Picking out one of the crystals of space group Pm with a given band gap

Here there are 11 crystals of space group Pm, and the goal is the one whose band gap comes to 1.82 eV, within 0.08 eV. Each candidate is calculated separately with revTPSS, using VASP. The starting point is a set of structures relaxed with PBEsol, a different method from the one behind these results.

We already know the mean atomic mass of all the candidates:

\begin{tabular}{lr}
\hline
candidate & mean atomic mass (u) \\
\hline
Ni4Pt4Ge3Sn5 & 114 \\
Zn2CdHgSe2S2 & 83 \\
TaNbP2O8 & 39 \\
ScAl2GaN4 & 28 \\
Sn4Te3S & 111 \\
HfTi2WSi4 & 71 \\
YAlGa2N4 & 39 \\
SiGe2SnO8 & 35 \\
AlGaIn2As4 & 78 \\
NiPd2PtSi4 & 72 \\
Ni3Ag3Mo2 & 86 \\
\hline
\end{tabular}

For crystals of space group Pm, earlier results show that the mean atomic mass and the band gap mostly move in opposite directions, with a higher mean atomic mass going along with a smaller band gap, and that guides the search.

The first candidate is ScAl2GaN4, with a band gap of 2.98 eV. The value lies above the target. A crystal with a higher mean atomic mass should help, so HfTi2WSi4 (71 u) is next, giving 0.00 eV. We're below the target, so we pick SiGe2SnO8, whose mean atomic mass of 35 u is lower. That gives 1.93 eV. We're above the target, so we pick TaNbP2O8, whose mean atomic mass of 39 u is higher. That gives 1.80 eV. So the search stops here, since this crystal is the one we were after, found after four runs.